### Cr2CoO4 (spinel): adjusting biaxial strain in the (111) plane to reach a wanted mean nearest-neighbour distance

For Cr2CoO4 (spinel), we look for the biaxial strain in the (111) plane that brings the mean nearest-neighbour distance to 1.9762 Å, allowing a tolerance of 0.0010 Å. Each run is a calculation with rigid-ion Morse in LAMMPS. It is worth stating the constraint explicitly: the only settings available for runs are -2.25, -1.5, -0.75 and 0 %.

The first calculation is done at 0 %. It gives 1.9836 Å. The value so far is too high. Since stretching a crystal usually moves its atoms apart, the next setting should lie on the side this indicates, and so we take -0.75 %, which gives 1.9756 Å. The result is close enough to the target of 1.9762 Å, and no further runs are needed. Interpolated between the runs, the exact value of 1.9762 Å would lie near -0.694 %.